Which thickness of a film with (010) faces brings GaIn3Sb4 (Cm) to the set ionisation energy

Goal: find the thickness of a film with (010) faces at which the ionisation energy of GaIn3Sb4 (Cm) reaches 4.603 eV, within 0.010 eV. Calculations with PBE in Quantum ESPRESSO 7.5 answer this. Calculations are available at 4.6, 6.9, 9.2 and 11.5 Å and at no other settings.

First run at 11.5 Å gives 4.529 eV.

Result too low at the extreme setting used first. Only one side is left to try, starting with 6.9 Å: 4.607 eV.

This is within the tolerance, so the search ends.